Finding the share of Ca replaced by Mg at which CaF2 (fluorite) reaches a set mean nearest-neighbour distance

For CaF2 (fluorite), find the share of Ca replaced by Mg at which the mean nearest-neighbour distance comes to 2.25 Å within 0.01 Å. Each run is a calculation with PET-MAD-S 1.6 in UPET. The setting must be one of 0, 25, 50, 75 and 100 %, as no other runs are possible.

Run one is made at 50 % and gives 2.21 Å. The result lies below the target. To find the direction, a second run is made at 100 %: 2.13 Å. A straight line through the last two runs reaches the target at about 25 %. The nearest available setting is 25 %, which gives 2.25 Å. This is within the tolerance, so the search ends here.